Pressure and the lattice parameter c of Ag (P6_3/mmc)

Search log for Ag (P6_3/mmc): which pressure gives a lattice parameter c of 9.28 Å, with a tolerance of 0.01 Å? Each point is a PBE+rVV10L calculation in VASP 6.6.1. Runs can be done at 0, 2.5, 5 and 7.5 GPa only.

First run at 5 GPa: 9.34 Å.

Result too high at this point. It is known that pressure usually shortens the lattice parameters. Following that, 7.5 GPa was tried and gave 9.28 Å. That is within tolerance, so the search stops here.